## Finding a crystal of a chosen maximum atomic spin moment among crystals that contain arsenic

Which of 9 crystals that contain arsenic has a maximum atomic spin moment of 2.492 μB, within 0.100 μB? Candidates are calculated one after another with PBE, run in FLEUR. Known density of states near the Fermi level of the candidates, from previous calculations:

```
candidate      structure  DOS within 0.2 eV of the Fermi level (states/eV per atom)
Cr2AsP             P-6m2                                                        0.7
CeAsS             P4/nmm                                                        1.8
CaMn2AsP            P3m1                                                        0.4
Mn2As             P4/nmm                                                        0.5
MnPtAs      half-Heusler                                                        0.3
MnNiAs2            P-3m1                                                        0.6
Co2Cu2SbAs          P4mm                                                        0.8
MnCrAs2            P-3m1                                                        0.6
BaMnIrAs2          I-4m2                                                        0.5
```

Among crystals that contain arsenic, a higher density of states near the Fermi level has mostly gone with a smaller maximum atomic spin moment in earlier results. The choice is guided by this. First candidate: Co2Cu2SbAs. Result: 0.141 μB. The value lies below the target. A lower density of states near the Fermi level is therefore sought, and MnPtAs, at 0.3 states/eV per atom, gives 3.816 μB. The result is too high, so a crystal with a higher density of states near the Fermi level is taken next: Cr2AsP, with 0.7 states/eV per atom. It gives 2.142 μB. Since the last value falls short of the target, a candidate with a lower density of states near the Fermi level is chosen. MnNiAs2 (0.6 states/eV per atom) gives 2.540 μB. This crystal is the one sought, and the search ends.